Adjusting the pressure until Ti2NbVO8 (C2/m) has the required density

Goal: find the pressure at which Ti2NbVO8 (C2/m) has a density of 4.633 g/cm³ (±0.007 g/cm³). All runs used CHGNet 0.3.0 in the chgnet package. Runs are only available at 0, 1.5, 3 and 6 GPa.

At 0 GPa the result is 4.560 g/cm³.

Pressure raises the density. With the current value too low, that points to 3 GPa, and the run there gives 4.633 g/cm³. That is close enough, so the search stops after two runs.